The aim of this series is to determine at which biaxial strain in the (0001) plane the density of HfZn3Ga3 (R-3m) reaches 7.85 g/cm³, within 0.01 g/cm³. Calculations with r2SCAN in GPAW are used to answer this. The runs are restricted to -1.5, -1, -0.5 and 0 %, and no other settings are available.

The initial run was made at 0 % and produced 7.80 g/cm³.

Because stretching a crystal usually lowers its density, a value that is too low indicates which side of the range to pursue. The run at −0.5 % was chosen on that basis and yields 7.86 g/cm³.

The tolerance is met, and the search is accordingly closed.

An interpolation between the runs indicates that a value of exactly 7.85 g/cm³ corresponds to roughly −0.417 %.